Which of 8 crystals of three elements has a minimum direct gap of 5.07 eV, within 0.10 eV? We calculated the minimum direct gap with r2SCAN+D3(BJ) in GPAW, one candidate at a time. Prior to these calculations, the geometries were relaxed with PBE.

The following table gives the known mean atomic mass of each candidate.

| candidate | mean atomic mass (u) |
|---|---|
| Cs2PbCl6 (Fm-3m) | 76.2 |
| NaLi7O4 (P-43m) | 11.3 |
| MgSnN2 (P-4m2) | 42.8 |
| CsPbF3 (Amm2) | 79.4 |
| ZnHgSe2 (P3m1) | 106.0 |
| ZnSiN2 (Pna2_1) | 30.4 |
| K6HgTe4 (P6_3mc) | 86.0 |
| Cd4Te3Se (Cm) | 113.9 |

Earlier results establish a tendency within crystals of three elements: those with a higher mean atomic mass mostly have a smaller minimum direct gap. The candidates were chosen with this in mind.

For CsPbF3, the first candidate, the calculation yields 3.48 eV.

The value lies below the target. The next candidate, MgSnN2, has a lower mean atomic mass of 42.8 u and gives 1.18 eV.

The result for MgSnN2 runs counter to the rule of thumb, and the mean atomic mass therefore cannot be the only consideration. As the result falls short of the target, we turned to a crystal with a lower mean atomic mass, namely NaLi7O4 (11.3 u), which yields 5.06 eV.

The result lies within the tolerance, and this crystal is therefore the one sought.